Which of 13 films with (001) faces has an electron affinity of 2.441 eV, within 0.100 eV? We calculate the electron affinity for one candidate at a time, with HSE06 in VASP. A separate method, LDA, was used earlier to relax the crystal structures. For each candidate, the band gap comes from earlier calculations. They are listed here.

| candidate | crystal structure | film | band gap (eV) |
|---|---|---|---|
| RbKF2(001) | – | 11 Å, K at the surface | 6.792 |
| Ba2SnO4(001) | – | 13 Å, Ba at the surface | 3.692 |
| SiO2(001) | P4_12_12 | 5.2 Å | 5.042 |
| BaSnPbO4(001) | – | 13 Å, Pb at the surface | 3.539 |
| PbS(001) | rock salt | 5.9 Å | 2.169 |
| TiO2(001) | P4_2/mnm | 7.3 Å | 3.163 |
| BaSrSnO4(001) | – | 13 Å, Sr at the surface | 4.225 |
| MgO(001) | – | 8 Å, O at the surface | 4.960 |
| RbAgF2(001) | – | 11 Å, Ag at the surface | 3.727 |
| AgTcO4(001) | I4_1/a | 11.1 Å | 2.159 |
| CdS(001) | rock salt | 16.2 Å | 1.180 |
| Cd2Pb3S5(001) | – | 15 Å, Cd at the surface | 0.162 |
| Sc2AlN3(001) | Cmcm | 8.7 Å | 1.804 |

Among films with (001) faces, a larger band gap mostly goes with a smaller electron affinity, according to earlier results. The search uses this to pick the next candidate.

The first candidate is Ba2SnO4(001). Its electron affinity comes out at 1.069 eV. That falls short. Next is AgTcO4(001), whose band gap is smaller at 2.159 eV. The calculation yields 5.633 eV. A linear estimate puts the ideal band gap at about 3.231 eV. Among those left, TiO2(001) is nearest with 3.163 eV. It gives 3.437 eV. Fitting a straight line to the last two results gives a band gap of about 3.618 eV. So BaSnPbO4(001) is next, at 3.539 eV. Its result is 2.379 eV. That is close enough to 2.441 eV. The search among the crystals ends here.